**Strain along [100] under uniaxial stress required for a target minimum direct gap of KNbO3 (P4mm)**

The strain along [100] under uniaxial stress is sought at which KNbO3 (P4mm) has a minimum direct gap of 3.76 eV within 0.01 eV. Each run is an HSE06 calculation in the unnamed plane-wave code. Geometries come from a prior relaxation with PBEsol. Runs can be performed at 0, +0.8, +1.6 and +2.4 % and at no other setting.

A first run at 0 % yields 3.81 eV.

With the first run at an extreme setting giving too high a value, the search can continue on one side only. It continues with +0.8 %, which gives 3.76 eV.

The target 3.76 eV is met within the tolerance, which ends the search after two runs.